Calculations with HSE06+D3(BJ) (unnamed code) were run on one candidate after the other to find which of 13 crystals of space group P-1 has a density of 2.08 g/cm³, with a tolerance of 0.09 g/cm³.

For each candidate, the known mean atomic mass is given in the following table.

| candidate | mean atomic mass (u) |
|---|---|
| V2O5 | 26 |
| Te2H3C4NO | 31 |
| HgH4C3NF2 | 27 |
| PH20C20S12O4F6 | 14 |
| C4S3F4 | 20 |
| H3Se2C4NO | 22 |
| C4S3Br4 | 42 |
| C4S3Cl4 | 26 |
| H10C15O2 | 8 |
| SnAs2H22C16Br6F2 | 20 |
| Se3C4N5 | 30 |
| PH13C16O2 | 8 |
| H6Se4C13 | 21 |

Since, for crystals of space group P-1, a higher mean atomic mass has mostly been found together with a higher density, this trend served as a guide for the choice.

The first candidate is H3Se2C4NO, with a calculated density of 2.77 g/cm³.

As the value is above the target, PH20C20S12O4F6 is chosen next for its lower mean atomic mass of 14 u, and it gives 1.93 g/cm³.

Since the value is below the target, the next choice is C4S3F4, whose mean atomic mass is higher at 20 u. The result is 2.02 g/cm³.

Hence this crystal is the one being looked for, and no further candidates need to be examined.